## Which of the crystals that contain dysprosium meets the formation energy requirement

Goal: pick, from 12 crystals that contain dysprosium, a crystal with a formation energy of −3.10 eV/atom within 0.10 eV/atom. The formation energy comes from PBE+U runs in VASP, one candidate at a time.

The table below lists the known mean atomic mass of each candidate.

| candidate | structure | mean atomic mass (u) |
|---|---|---|
| LiDyCrO4 | Pmmn | 41 |
| Eu2DyIn3Pb2 | Cmcm | 153 |
| Dy2CrSbO7 | Imma | 56 |
| Sr2Dy2V4O11 | Cmmm | 46 |
| Eu4Dy7In9Ni4 | Cmmm | 126 |
| RbDyCoO3 | C2/m | 59 |
| Dy2MnSbO7 | Imma | 56 |
| K3DyV2O8 | P-3m1 | 36 |
| Eu3Dy2Rh3 | P6_3/mcm | 136 |
| EuDy2Ge4 | Cmcm | 110 |
| CaDy2Cr2O7 | I4/mmm | 48 |
| Eu4DyInTl2 | I4/mcm | 162 |

For crystals that contain dysprosium, earlier results link a higher mean atomic mass to a higher formation energy in most cases, and the search follows this trend.

1. Starting with Dy2MnSbO7, we obtain −2.96 eV/atom.
2. Too high. The next choice is CaDy2Cr2O7, with a lower mean atomic mass of 48 u, and it returns −3.13 eV/atom.

The result lies within the tolerance, so this is the crystal we look for, found after two runs.